On locating a prescribed elastic constant C12 among crystals that contain carbon

The following question is considered: which of 14 crystals that contain carbon has an elastic constant C12 of 94.83 GPa, within 5.00 GPa? The elastic constant C12 is obtained with PBEsol in the unnamed plane-wave code, one candidate after another. The volume per atom of each candidate is known from earlier calculations and is listed in the table below.

| candidate | structure | volume per atom (Å³) |
|---|---|---|
| HfV3C4 | Pm-3m | 9.7 |
| Ta2Nb2C3 | R3m | 12.2 |
| TiMo2SiC4 | P3m1 | 12.1 |
| TiNbC2 | I4_1/amd | 10.5 |
| TaAlMoC | P-6m2 | 13.6 |
| TiNbMoC2 | R3m | 11.9 |
| Ti2MoCN2 | I4/mmm | 9.6 |
| LaRuC | P4/nmm | 18.8 |
| Lu2C | R-3m | 19.9 |
| HfTi3C4 | P4/mmm | 10.5 |
| SnC | zinc blende | 15.9 |
| Ti2MoCN2 | P3m1 | 9.6 |
| HfTiC2 | P4/mmm | 11.1 |
| Hf2GaC | P6_3/mmc | 15.9 |

The choice is guided by a trend seen in earlier results for crystals that contain carbon: among them, a larger volume per atom mostly goes with a lower elastic constant C12.

For the first candidate, TiMo2SiC4, the calculation gives 192.24 GPa. This result is too high, so a crystal with a larger volume per atom is taken next: LaRuC, with a volume per atom of 18.8 Å³. It gives 78.85 GPa. To raise the result, a crystal with a smaller volume per atom is required, and SnC, with 15.9 Å³, is selected. It gives 97.48 GPa. This crystal is therefore the one that was sought, and the search ends.